At which biaxial strain in the (100) plane does the density of Mg2ZnO3 (I4/mmm) come to 4.83 g/cm³, within 0.01 g/cm³? We answer this with LDA calculations in CP2K 2026.2. At present, runs can be done only at -1, -0.5, 0, +0.5 and +1 %.

We start at +1 % and obtain 4.73 g/cm³. It is known that stretching a crystal usually lowers its density. With the value too low, the next setting is +0.5 %, and it gives 4.76 g/cm³.

The last two runs, joined by a straight line, point to about -0.67 %. The nearest setting available is -0.5 %, which gives 4.83 g/cm³. That lies within tolerance of the target of 4.83 g/cm³. The search ends after three runs.